The aim is to find the biaxial strain in the (001) plane at which Zn5TeSeS3 (Imm2) has a volume per atom of 22.18 Å³, to within 0.01 Å³. Each trial setting is calculated with Stillinger-Weber using LAMMPS. Runs are available at -1.5, -1, -0.5 and 0 % and at no other settings.

The first run, at 0 %, gives 22.25 Å³. The value obtained so far is too high. Since stretching a crystal usually gives it more volume, the next run uses -0.5 %, which gives 22.18 Å³. The result is close enough to the target of 22.18 Å³, and no further runs are needed.